The task: find the pressure at which ZnSe (wurtzite) has a density of 5.64 g/cm³, within 0.01 g/cm³. We use PBEsol in VASP for each run. Pick from 0, 1, 2, 3 and 4 GPa. Those are the only settings we can run.

We start at 0 GPa. The result is 5.34 g/cm³. The last value was too low. Since pressure raises the density, the right move is toward 1 GPa. The result there is 5.42 g/cm³. Draw a straight line through the last two results. It hits the target near 3.7 GPa. We run at 4 GPa, the closest setting we have, and get 5.64 g/cm³. That falls within the tolerance. We are done after three runs.